We search for the pressure that brings the mean nearest-neighbour distance of YGa2InN4 (Pmmm) to 2.226 Å. The tolerance is 0.002 Å. All runs use PET-MAD-S 1.6 in UPET. The runs are limited to 0, 5, 10 and 15 GPa.

We start at 0 GPa. The result is 2.243 Å. So far the result is too high. Since pressure usually brings the atoms closer together, the next run uses 5 GPa. The result is 2.226 Å. This result meets the target. The search stops after two runs.